## Screening crystals that contain carbon for a given maximum zone-centre phonon frequency without LO shift

This section searches 12 crystals that contain carbon for a maximum zone-centre phonon frequency without LO shift of 1706.10 cm⁻¹ within 40.00 cm⁻¹, calculating one candidate after another with r2SCAN in the unnamed plane-wave code. For each candidate, the mean nearest-neighbour distance is available from earlier calculations. The values are these:

| candidate | structure | mean nearest-neighbour distance (Å) |
|---|---|---|
| HfSi4C5 | I-4 | 1.915 |
| Ti2VCN2 | I4/mmm | 2.078 |
| Li2YB2C | I4/mmm | 1.939 |
| TaC | P6_3/mmc | 2.132 |
| Ta2VC3 | Immm | 2.168 |
| Mo2SiC | P-6m2 | 2.293 |
| HfNbC2 | P-3m1 | 2.311 |
| Si4SnC5 | I-4 | 1.913 |
| ZnCd2C3N6 | C2/m | 1.497 |
| Si7SnC8 | Pm | 1.893 |
| Nb3CN2 | I4/mmm | 2.164 |
| LaC2 | I4/mmm | 1.739 |

Earlier results for crystals that contain carbon show that those with a larger mean nearest-neighbour distance mostly have a lower maximum zone-centre phonon frequency without LO shift. This guides the choice of the next candidate. The first run, on ZnCd2C3N6, yields 2049.06 cm⁻¹. Since the value lies above the target, LaC2 is chosen for its larger mean nearest-neighbour distance of 1.739 Å. It yields 1689.49 cm⁻¹. The tolerance is met, and this crystal is the one looked for. The search took two runs.